Biaxial strain in the (0001) plane required for a target band gap in Sb2TeSe2 (R3m)

Calculations with LAK in VASP 6.6.1 were used to find the biaxial strain in the (0001) plane at which the band gap of Sb2TeSe2 (R3m) came to 0.196 eV, to within 0.008 eV. The calculations used structures previously relaxed with PBE+D3(BJ). Runs were available for -1.5, 0, +1.5 and +3 %, and only for these.

The search began at 0 %, which gave 0.325 eV. Since the result was too high and a single run gave no direction, a second run followed at +1.5 %. The result was 0.287 eV.

The last step went the right way but not far enough, so +3 %, further on, was run next. It gave 0.193 eV. This lay close enough to 0.196 eV, and the search was ended after three runs.